This page records a search among 16 crystals of space group R3 for a band gap of 4.3 eV (tolerance 0.2 eV). Each candidate was calculated individually with LDA as implemented in SIESTA 5.4.2.

The following table lists the volume per atom of each candidate, taken from earlier calculations.

| candidate | volume per atom (Å³) |
|---|---|
| InAu4Bi | 19.8 |
| ZrHfTiTe6 | 27.1 |
| ScAl2GaO6 | 9.3 |
| KLiNb2O6 | 11.8 |
| TaBiH2S6 | 16.8 |
| AlInO3 | 10.6 |
| Li7TaS6 | 16.3 |
| YScAl2O6 | 10.3 |
| SnSb2O6 | 14.6 |
| LiTaNbAgO6 | 11.1 |
| InBSb2 | 24.1 |
| Sc3GaO6 | 10.8 |
| ScAlGa2Se6 | 21.4 |
| Mg2SiGeO6 | 9.1 |
| VCr3Si4 | 11.8 |
| Co6NiPdSi8 | 10.8 |

Within crystals of space group R3, the volume per atom and the band gap have mostly moved in opposite directions in earlier results, those with a larger volume per atom having a smaller band gap. The next candidate is chosen accordingly. Starting with SnSb2O6, the result is 1.2 eV. To raise the result, a candidate with a smaller volume per atom is needed. ScAl2GaO6, at 9.3 Å³, gives 4.6 eV. Linear estimate from the last two results: a volume per atom of about 9.8 Å³. The closest remaining candidate is YScAl2O6, at 10.3 Å³. It gives 4.4 eV. This crystal meets the target within the tolerance and is the one sought.